This search determines the thickness of a film with (001) faces that brings the electron affinity of HfO2 (I4_1/amd) to 2.41 eV (tolerance 0.02 eV). Each run is a PBEsol calculation in CP2K. Runs are available only at 5.2, 7.8, 10.5 and 13.1 Å.

At 7.8 Å, the starting point, the result is 2.24 eV. The result is below the target. To learn the direction, a run at 10.5 Å follows, which gives 2.37 eV.

The change was in the right direction but too small. Going further, to 13.1 Å, gives 2.41 eV. The search ends at 13.1 Å, where the value of 2.41 eV is within tolerance.